Which biaxial strain in the (001) plane gives GaInAs2 (P-4m2) the wanted band gap

Target: a band gap of 0.59 eV for GaInAs2 (P-4m2), within 0.01 eV. The biaxial strain in the (001) plane is varied. Runs use HSE06 in VASP. Relaxation of the structures was done earlier, with r2SCAN. Runs are available only at -0.8, 0, +0.8 and +1.6 %.

Starting at 0 % gives 0.67 eV. Too high. A second run at -0.8 % shows which way to go. It gives 0.70 eV. A linear estimate from the last two runs puts the target at about +2.13 %. The next run is at +1.6 %, the nearest setting. Result: 0.59 eV. This is within the tolerance. The search ends.